## Search over biaxial strain in the (11-20) plane for a target mean nearest-neighbour distance of AlBP2 (P3m1)

It is to be determined at which biaxial strain in the (11-20) plane the mean nearest-neighbour distance of AlBP2 (P3m1) is 2.073 Å, with a tolerance of 0.001 Å. PBEsol calculations in VASP 6.6.1 are used for this. The choice of setting is confined to -1, -0.5, 0, +0.5 and +1 %, as runs cannot be performed anywhere else.

A first run was made at 0 %, giving 2.080 Å. With the value so far being too high, the search is moved towards -0.5 %, because stretching a crystal usually moves its atoms apart. This run gives 2.073 Å. This meets the target of 2.073 Å: at -0.5 %, 2.073 Å was obtained, after two runs in all.